**Dependence of the mean nearest-neighbour distance of FeCoPt2 (Cmmm) on shear strain between [001] and [010]**

This section determines the shear strain between [001] and [010] for which the mean nearest-neighbour distance of FeCoPt2 (Cmmm) is 2.660 Å within 0.002 Å. All runs use PET-OMat-S in UPET. Runs are available at 0, +1.5, +3 and +4.5 % and at no intermediate or further settings.

The first calculation is done at 0 % and gives 2.672 Å. The first run used a setting at one end of the available range, and the result was too high. Only settings on one side are therefore left, and +1.5 % was run next. It gave 2.659 Å. This is sufficiently close to the target of 2.660 Å, so the search ends after two runs.